**TaNb2CN2 (C2/m): adjusting pressure to reach a required lattice parameter b**

In this example, runs with PBE in VASP are made at different settings of pressure until the lattice parameter b of TaNb2CN2 (C2/m) lies within 0.0020 Å of 3.1218 Å. Only the settings 0, 4, 8 and 12 GPa can be computed.

A first calculation at 0 GPa gives 3.1340 Å.
Result so far: too high. Physical basis for the next step: pressure usually shortens the lattice parameters. Next setting: 8 GPa, giving 3.1105 Å.
From a linear estimate based on the last two runs, the target should be reached at roughly 4.2 GPa. The nearest available setting is 4 GPa, so the next run is made there. It gives 3.1208 Å.
The target is reached within the tolerance after three runs, and the search ends here.